Target: an electron affinity of 5.1 eV for AlP (zinc blende), within 0.1 eV. Variable: thickness of a film with (110) faces. Method: r2SCAN in VASP 6.6.1. Only the following settings are available: 5.8, 9.7, 13.5 and 17.4 Å.

The first run is at 13.5 Å. It gives 4.5 eV.

Too low. A single run cannot tell which way to go. The next run is at 5.8 Å: 5.1 eV. The target was 5.1 eV. This result is within the tolerance, so the search ends.